Using PBEsol in VASP, we look for the share of Zn replaced by Cd that brings the volume per atom of ZnO (zinc blende) to 16.4 Å³, within 0.2 Å³. Only the settings 0, 25, 50, 75 and 100 % are available for runs.

The first run, at 0 %, gives 11.8 Å³.

The first run used the setting at one end of the range, and its value came out too low. That leaves only the settings on one side, so 25 % is tried next. It gives 12.8 Å³.

Since the last step fell short of the target while moving the right way, we continue to 50 %. The result is 13.9 Å³.

The direction was right but the step too short. A run further on, at 75 %, gives 15.1 Å³.

The last step went the right way but not far enough, so the next run is at 100 %, further on. It gives 16.3 Å³.

The result lies within the tolerance, which ends the search after five runs.

For reference, all runs are set out here in chronological order.

```
share replaced (%)  volume per atom (Å³)
0                                   11.8
25                                  12.8
50                                  13.9
75                                  15.1
100                                 16.3
```